### Matching a target change in volume per atom within indium-doped crystals

One candidate at a time, PBEsol runs in the unnamed plane-wave code look for a crystal among 15 indium-doped crystals with a change in volume per atom of 1.657 %, within 0.200 %. Earlier calculations give the distance to the site's neighbours of each candidate:

\begin{tabular}{lrrr}
\hline
candidate & crystal structure & defect & mean distance to neighbours (Å) \\
\hline
Si5Sn3 & Amm2 & In-doped, cell of 32 atoms & 2.6368 \\
BaRuO3 & R-3m & In-doped, cell of 30 atoms & 2.1682 \\
TiAl & P4/mmm & In-doped, cell of 32 atoms & 2.8812 \\
Mg2Zn3S5 & R3m & In-doped, cell of 40 atoms & 2.5741 \\
K6MnO4 & P6\_3mc & In-doped, cell of 44 atoms & 2.1001 \\
CrMo3N4 & P-3m1 & In-doped, cell of 32 atoms & 2.2139 \\
BeAu & P2\_13 & In-doped, cell of 32 atoms & 2.6982 \\
Si3CO8 & C2 & In-doped, cell of 48 atoms & 2.0491 \\
SrCu2SiS4 & I-42m & In-doped, cell of 32 atoms & 2.4157 \\
SiGe4SnN8 & I-4 & In-doped, cell of 28 atoms & 2.0970 \\
BiFeO3 & R3c & In-doped, cell of 40 atoms & 2.1494 \\
MgPb5Se4S2 & C2/m & In-doped, cell of 48 atoms & 2.9952 \\
Sn3PbSe4 & Pm-3m & In-doped, cell of 32 atoms & 3.0016 \\
Cd3Hg3Te4Se2 & P3m1 & In-doped, cell of 36 atoms & 2.7861 \\
ZnCdHgTe3 & P3m1 & In-doped, −2.4\% biaxial strain in the (0001) plane, cell of 24 atoms & 2.8226 \\
\hline
\end{tabular}

For indium-doped crystals, earlier results suggest that the change in volume per atom is mostly smaller where the distance to the site's neighbours is larger, so the choice follows the distance to the site's neighbours.

First up is In-doped MgPb5Se4S2, at -0.533 %.

The result is too low. Next comes In-doped SrCu2SiS4, whose distance to the site's neighbours is smaller (2.4157 Å). It gives 1.743 %.

That matches the target of 1.657 %, so this is the crystal sought, found after two runs.